From a set of 11 crystals that contain manganese, a crystal with a density of 5.49 g/cm³, allowing a deviation of 0.20 g/cm³, is to be found. Each candidate is calculated individually in the unnamed plane-wave code at the r2SCAN level.

The mean atomic mass of each candidate is already known and is listed in the following table.

```
candidate     structure  mean atomic mass (u)
Mn5Al4Ga         P4/mmm                    45
Mn2PdPt            Pmmm                   103
Mn4Co3Pd         P4/mmm                    63
MnSe          rock salt                    67
MnBe3        Cu3Au type                    20
Mn4Co3Ni         P4/mmm                    57
MnCd3S4            Pmm2                    65
Mn4Co3Pt         P4/mmm                    74
MnCo2Ge         Heusler                    61
Mn2Al            I4/mmm                    46
MnFe2CoNi12        R-3m                    58
```

In earlier results for crystals that contain manganese, the density is mostly higher when the mean atomic mass is higher. The selection of candidates is based on this. The calculation of Mn4Co3Pd is carried out first and gives 8.42 g/cm³. A lower mean atomic mass is sought in the next candidate because the last result lies above the target. This leads to Mn5Al4Ga, with 45 u, which gives 5.42 g/cm³. The target is thereby met within the tolerance, and this crystal is taken as the one looked for.